Finding a crystal with a given substitution energy among bismuth-doped crystals

Question: which of 12 bismuth-doped crystals has a substitution energy of 1.90 eV, within 0.20 eV? The substitution energy is calculated for one candidate at a time with PBEsol in VASP. Change in volume per atom of each candidate, from earlier calculations:

| candidate | crystal structure | defect | change in volume (%) |
|---|---|---|---|
| CaCuO2 | P4/mmm | Bi-doped, cell of 32 atoms | 1.76 |
| Sn2TeS3 | R-3m | Bi-doped, cell of 24 atoms | -0.95 |
| ZnCdO2 | P3m1 | Bi-doped, cell of 36 atoms | 1.39 |
| Cd5TeSe4 | Imm2 | Bi-doped, cell of 30 atoms | 1.73 |
| SrSc2O4 | Cmcm | Bi-doped, cell of 42 atoms | 2.57 |
| CdSnSb2 | R3m | Bi-doped, cell of 28 atoms | 0.86 |
| SiSn | P3m1 | Bi-doped, cell of 24 atoms | 1.02 |
| SrTiO3 | P4/mmm | Bi-doped, −0.75% biaxial strain in the (001) plane, cell of 40 atoms | 2.03 |
| ZnCu2SiSe4 | I-4 | Bi-doped, cell of 32 atoms | 3.46 |
| La5Sb3 | P6_3/mcm | Bi-doped, cell of 32 atoms | 0.38 |
| IrRuO4 | P-42_1m | Bi-doped, cell of 24 atoms | 5.04 |
| ZnCd2HgTe4 | P3m1 | Bi-doped, cell of 32 atoms | 0.20 |

For bismuth-doped crystals, change in volume per atom and substitution energy have mostly risen together in earlier results: a larger change in volume per atom, a higher substitution energy. Candidates are picked accordingly. For Bi-doped CdSnSb2, calculated first, the result is 0.50 eV. Being below the target, this result points to a crystal with a larger change in volume per atom. Bi-doped Cd5TeSe4, whose change in volume per atom is 1.73 %, gives 1.89 eV. That matches the target within tolerance. The search ends with this crystal.